Which of 11 films with (110) faces has an electron affinity of 2.2 eV, within 0.1 eV? We calculate the electron affinity with HSE06@PBE in GPAW 26.7.0, one candidate at a time. The structures used here come from an earlier relaxation with PBEsol.

For each candidate, the band gap is already known from earlier calculations. The values are collected in the following table.

| candidate | crystal structure | film | band gap (eV) |
|---|---|---|---|
| CsBr(110) | CsCl type | 15.0 Å | 5.1 |
| LiCl(110) | rock salt | 12.6 Å | 6.4 |
| Cd2TeS(110) | – | 9 Å, S at the surface | 1.7 |
| ZrO2(110) | I4_1/amd | 4.2 Å | 4.7 |
| Na2PS3(110) | C2/m | 11.1 Å | 4.0 |
| In2Si2O7(110) | C2/m | 15.6 Å | 4.2 |
| AlSb(110) | – | 9 Å, Sb at the surface | 1.2 |
| SrF2(110) | fluorite | 6.1 Å | 7.2 |
| MgSiN2(110) | – | 10 Å, Mg at the surface | 4.0 |
| SrTe(110) | rock salt | 9.4 Å | 2.5 |
| SrSe(110) | rock salt | 15.4 Å | 2.8 |

When choosing among films with (110) faces, it helps that a larger band gap has mostly gone with a smaller electron affinity in earlier results for such crystals. We let this guide the search.

We begin with Na2PS3(110), which gives 1.7 eV. That is too low, so next we take a crystal with a smaller band gap: SrSe(110), whose band gap is 2.8 eV. It gives 2.0 eV. A straight line through the last two results puts the target at a band gap of about 2.0 eV. Of the candidates left, Cd2TeS(110) comes nearest (1.7 eV), and it gives 4.3 eV. Drawing a straight line through the last two results, we expect the target near a band gap of 2.7 eV. The closest remaining candidate is SrTe(110), at 2.5 eV, which gives 2.2 eV. This is the crystal we were looking for.